What we want is the strain along [0001] under uniaxial stress at which Zn2Cd5HgSe8 (P3m1) has a band gap of 0.162 eV, give or take 0.005 eV. To find it, we run PBE calculations in GPAW. Here the choice is fixed in advance: a run is possible at -2, -1, 0 and +1 % and at no other setting.

The first run, at 0 %, gives 0.199 eV. The result is too high. To find out which way to go, we need a second point, taken at -1 %, and it comes out at 0.233 eV.

A linear estimate from the last two runs points to about +1.1 %. Taking the nearest available setting, +1 %, we get 0.162 eV. And that does it. At +1 % the value is 0.162 eV, close enough to 0.162 eV, and it took three runs.